This search goes through 9 crystals that contain germanium to find a mean nearest-neighbour distance of 1.79 Å within 0.03 Å. The calculations use PET-OMAD-S in UPET 0.3.1, one candidate at a time.

For all candidates, the mean atomic mass is known in advance, as listed below.

| candidate | structure | mean atomic mass (u) |
|---|---|---|
| LaNi2Ge2 | I4/mmm | 80 |
| Si3GeO8 | Immm | 24 |
| Ge2Se3S | Fmm2 | 69 |
| SiGe2Sn | R3m | 73 |
| BaSiGe | R3m | 79 |
| YNbBe2Ge2 | P-3m1 | 58 |
| GeSnPb5C5 | Cm | 107 |
| Ge2Sn | P-3m1 | 88 |
| GeSnC4 | P3m1 | 40 |

Earlier results for crystals that contain germanium show that those with a higher mean atomic mass mostly have a larger mean nearest-neighbour distance. This guides the choice among the candidates.

The first calculation, for BaSiGe, gives 2.81 Å.

This result is too high, so the next candidate should have a lower mean atomic mass. It is GeSnC4, with a mean atomic mass of 40 u, and gives 1.81 Å.

The crystal therefore meets the target. No further candidates were examined.